For Re3B (Cmcm), runs with PBE in the unnamed plane-wave code were used to locate the pressure that gives a lattice parameter b of 9.377 Å ± 0.003 Å. Calculations are available only at the following settings: 0, 3, 6 and 9 GPa.

A first calculation at 9 GPa gives 9.329 Å. As pressure usually shortens the lattice parameters, and the value obtained so far was too low, the search continued with 3 GPa. The result was 9.375 Å. This is within the tolerance, and the search ends here.